Using LDA in VASP 6.6.1, we calculate the maximum zone-centre phonon frequency without LO shift of K2PtSeS (Pmmm) at several values of the biaxial strain in the (001) plane until it reaches 350.8 cm⁻¹, within 0.5 cm⁻¹. Here the available settings are -2.4, -1.6, -0.8 and 0 %, and results exist for no others.

The first run, at -1.6 %, gives 354.4 cm⁻¹. The value is above the target, but one run alone does not show the direction, so we try -0.8 % next and obtain 351.0 cm⁻¹. The result agrees with 350.8 cm⁻¹ to within the tolerance, and no further runs are needed.